**Cu2ZnSnS4 (I-4): which pressure gave the density we were after**

We used VASP 6.6.1 with PBEsol to work out which pressure gave Cu2ZnSnS4 (I-4) a density of 5.4 g/cm³, allowing 0.1 g/cm³ either way. Only the settings 0, 4, 8 and 16 GPa are admissible for the calculations.

To begin with we ran at 0 GPa, and the result was 4.7 g/cm³.

Since pressure raises the density, and our value was too low, we went to 4 GPa next. It came out at 4.9 g/cm³.

The linear estimate from the last two runs put the target at about 14.0 GPa, so we went to 16 GPa, the nearest available setting. That gave 5.4 g/cm³.

So we had hit the target within the tolerance and stopped.